At which biaxial strain in its plane does the minimum direct gap of ZrPbBr6 (single layer) come to 3.988 eV, within 0.010 eV? This was determined from HSE06@PBE calculations in GPAW 26.7.0. Structural relaxation had been carried out beforehand with r2SCAN. Within this study, runs can be made at -3, -1.5, 0, +1.5 and +3 % and at no other setting.

Our initial setting of 0 % gives 4.062 eV. A second run at +1.5 %, made because the first value was too high and the direction not yet known, yields 4.101 eV. A straight line through the last two runs reaches the target at about −2.8 %. The nearest available setting, −3 %, gives 3.968 eV. The target lies between the results at −3 % and 0 %, so −1.5 % was tried next. It gives 4.018 eV. Between the adjacent settings −3 % and −1.5 % the result passes through the target of 3.988 eV, yet neither falls within the tolerance. −3 % gives the nearest value, 3.968 eV. Interpolating linearly, the target would be met at about −2.4 %.